The target is a density of 3.246 g/cm³ for MgF2 (rutile), with a tolerance of 0.008 g/cm³. The setting varied is biaxial strain in the (001) plane, and each point is calculated with PBEsol in the unnamed code. Only -3.6, -2.4, -1.2 and 0 % can be used as settings for the runs.

The first run, at −3.6 %, gives 3.293 g/cm³.

Because stretching a crystal usually lowers its density, a value that is too high points to −2.4 % as the next setting. That run gives 3.242 g/cm³.

This meets the target within the tolerance, which ends the search.